Which of 12 films with (100) faces has a minimum direct gap of 2.38 eV, within 0.10 eV? The minimum direct gap is calculated with PBEsol in VASP 6.6.1, one candidate at a time.

Earlier calculations provide these mean nearest-neighbour distances for the candidates:

| candidate | crystal structure | film | mean nearest-neighbour distance (Å) |
|---|---|---|---|
| MgSiO3(100) | C2/m | 5.2 Å | 1.7694 |
| PbClF(100) | P4/nmm | 6.1 Å | 2.5811 |
| La2Zn2SbPO2(100) | – | 8 Å, P at the surface | 2.3600 |
| Al4InAs2P3(100) | Imm2 | 4.0 Å | 2.3421 |
| ZrHfO4(100) | P2_1 | 5.0 Å | 1.9984 |
| Ga2InSb3(100) | I-4m2 | 4.4 Å | 2.6457 |
| Pb5Se3S2(100) | I4/mmm | 4.3 Å | 2.7692 |
| LaZnSbO(100) | – | 8 Å, Sb at the surface | 2.4440 |
| In3SbP2(100) | I-4m2 | 10.8 Å | 2.5846 |
| Sc3Ga2N5(100) | C2/m | 9.0 Å | 2.0273 |
| MgSiN2(100) | Pna2_1 | 5.3 Å | 1.7449 |
| LiLaSb2(100) | P4/nmm | 6.5 Å | 2.8835 |

The choice draws on earlier results for films with (100) faces: there, a larger mean nearest-neighbour distance usually comes with a smaller minimum direct gap.

First calculated is In3SbP2(100): 0.55 eV. This is too low, so the next candidate has a smaller mean nearest-neighbour distance: Sc3Ga2N5(100), at 2.0273 Å. It gives 0.93 eV. Since the result lies below the target, MgSiN2(100) comes next, with a smaller mean nearest-neighbour distance of 1.7449 Å. Its value is 2.41 eV. With this result, the crystal sought is found after three runs.